Our question concerns Ga3Co2Ir (P4/mmm): for which pressure is its volume per atom equal to 12.40 Å³, within a tolerance of 0.03 Å³? We answer it by calculation, using UPET 0.3.1 with PET-OMat-S. The available settings are limited to 0, 3, 6 and 9 GPa, and the answer must be sought among these.

A first calculation is made at 9 GPa. The result is 12.22 Å³. Our result is too low, and we use what is known to decide the next step. As pressure lowers the volume per atom, the appropriate setting is 6 GPa. With it we obtain 12.39 Å³. With this result the target is met within the tolerance. In total the search required two runs.